Al2O3 (C2/m): the share of Al replaced by Ga needed for a wanted formation energy

I search for the share of Al replaced by Ga that brings the formation energy of Al2O3 (C2/m) to -2.538 eV/atom ± 0.060 eV/atom, calculating with PBEsol in Quantum ESPRESSO 7.5. Available settings: 0, 25, 50, 75 and 100 %. Calculations at other settings are not possible.

Starting at 25 %, I get -2.788 eV/atom. This is too low. A single run does not tell me the direction, so I add a run at 50 % and get -2.517 eV/atom. That is within the tolerance, so the search ends here. I estimate by interpolation that exactly -2.538 eV/atom corresponds to about 48.1 %.